Which of 10 crystals of space group R-3m has a density of 5.89 g/cm³, within 0.20 g/cm³? The density is calculated for one candidate at a time with PBE+D4 in VASP 6.6.1.

The table below lists the known mean atomic mass of every candidate.

\begin{tabular}{lr}
\hline
candidate & mean atomic mass (u) \\
\hline
SnO2 & 50 \\
CoO & 37 \\
Bi & 209 \\
CaIrN2 & 65 \\
Bi4Te3 & 174 \\
K4HgGe2 & 72 \\
NaCrO2 & 27 \\
As & 75 \\
Sb & 122 \\
BiTe & 168 \\
\hline
\end{tabular}

In crystals of space group R-3m, as earlier results show, those with a higher mean atomic mass mostly also have a higher density. The search is directed accordingly.

1. For BiTe, the first candidate, the density comes out as 8.73 g/cm³.
2. Because this is too high, the search moves to As, a crystal with a lower mean atomic mass of 75 u. Its result is 5.94 g/cm³.

This crystal is therefore the one that was sought, and the search ends after two runs.